The aim was to find the share of Lu replaced by Sc at which the density of states near the Fermi level of LuMg (CsCl type) reached 1.113 states/eV per atom, within 0.007 states/eV per atom. This was answered with PBEsol calculations in VASP. Runs were possible only at the following settings: 0, 33.3, 66.7 and 100 %.

A first run at 0 % gave 0.966 states/eV per atom. With the first run already at the end of the available settings and its result too low, only one side was left to search. The run at 33.3 % followed and gave 1.018 states/eV per atom.

A straight line through the last two runs reached the target at about 94 %. The nearest setting available, 100 %, gave 1.114 states/eV per atom. This was close enough to 1.113 states/eV per atom, and the search was closed after three runs.